The question was which of these 11 crystals that contain gallium reaches a minimum direct gap of 1.4 eV, give or take 0.1 eV. I worked through them one by one with r2SCANh in VASP 6.6.1. All structures had been relaxed with PBEsol first, and I used them as they were.

These are the candidates, each with its known mean atomic mass:

```json
[
  {"candidate": "GaInN2", "structure": "P3m1", "mean atomic mass (u)": 53.14},
  {"candidate": "GaAs", "structure": "wurtzite", "mean atomic mass (u)": 72.32},
  {"candidate": "GaInSb2", "structure": "P3m1", "mean atomic mass (u)": 107.02},
  {"candidate": "GaInSbP", "structure": "P3m1", "mean atomic mass (u)": 84.32},
  {"candidate": "Ga3AlN4", "structure": "P3m1", "mean atomic mass (u)": 36.52},
  {"candidate": "GaSb", "structure": "wurtzite", "mean atomic mass (u)": 95.74},
  {"candidate": "GaInAs2", "structure": "P-4m2", "mean atomic mass (u)": 83.60},
  {"candidate": "GaInAs2", "structure": "P3m1", "mean atomic mass (u)": 83.60},
  {"candidate": "ScAl2GaN4", "structure": "P-42m", "mean atomic mass (u)": 28.08},
  {"candidate": "GaInCdO4", "structure": "R3m", "mean atomic mass (u)": 51.56},
  {"candidate": "GaInP2", "structure": "P3m1", "mean atomic mass (u)": 61.62}
]
```

From what we already know about crystals that contain gallium, a smaller minimum direct gap usually comes with a higher mean atomic mass. That guided the next pick. For GaSb, my first calculation, I got 0.9 eV. That was too low. I tried GaInSbP next, with a mean atomic mass of 84.32 u, which is lower, and found 0.8 eV. This didn't follow the rule: GaInSbP took me further from the target. Evidently mean atomic mass doesn't decide everything, so I continued. As the last result was too low, the search moved to a lower mean atomic mass and took GaAs (72.32 u), giving 1.5 eV. GaAs comes out at 1.5 eV, so the search ended there, after three runs in all.